The question was at which pressure the density of Al (P6_3/mmc) would be 2.669 g/cm³, with a tolerance of 0.010 g/cm³. It was answered by runs with optB88-vdW in CP2K. Only the settings 0, 1.5, 3 and 6 GPa were open to calculation.

The search began at 3 GPa, where the calculation gave 2.787 g/cm³.

The result up to this point was too high. Because pressure raises the density, the setting was changed to 0 GPa. This gave 2.676 g/cm³.

The target of 2.669 g/cm³ was thereby met within the tolerance, and the search ended after two runs.